Problem: find the strain along [0001] under uniaxial stress for which the density of NaSnN (P6_3mc) is 4.94 g/cm³, within 0.01 g/cm³. Method: calculations with PET-MAD-S 1.6, carried out in UPET. Runs are possible at -3, -2, -1 and 0 % and at no other setting.

We start at −2 %. The result is 4.98 g/cm³.

The value so far is too high. Since stretching a crystal usually lowers its density, the next setting to try is −1 %, which gives 4.94 g/cm³.

This is within the tolerance of the target, so the search ends here.